Target: a surface energy of 0.344 J/m² ± 0.030 J/m², sought among 9 films that contain barium. Each candidate is a separate PBEsol calculation in Quantum ESPRESSO 7.5.

The table below lists the mean nearest-neighbour distance of each candidate, taken from earlier calculations.

```
candidate          crystal structure    film  mean nearest-neighbour distance (Å)
Ba3Sr(110)                     Fm-3m   6.8 Å                               4.0347
BaSi2(11-20)                  P6/mmm   4.1 Å                               2.6824
BaTl2(11-20)                P6_3/mmc   5.2 Å                               3.2071
Ba2CaB2O6(100)                  C2/m  12.6 Å                               1.7151
Ba2YNbO6(110)                  Fm-3m   5.9 Å                               2.1053
Ba2Sn(010)                      Pnma   5.5 Å                               3.4080
BaPb3(0001)                     R-3m  22.9 Å                               3.3573
BaSrZr2O6(100)                 I-42m   8.7 Å                               2.1301
Ba2Mn2Se2OF2(100)             I4/mmm   6.4 Å                               2.3625
```

Among films that contain barium, a larger mean nearest-neighbour distance has mostly gone with a lower surface energy in earlier results. The search used this as a guide.

Starting with BaPb3(0001), the calculated surface energy is 0.452 J/m².

Too high. Moving to a larger mean nearest-neighbour distance, the search takes Ba2Sn(010), at 3.4080 Å, which returns 0.431 J/m².

As the result exceeds the target, the next candidate has a larger mean nearest-neighbour distance. Ba3Sr(110) (4.0347 Å) yields 0.360 J/m².

The search ends with this crystal, whose result is within the tolerance.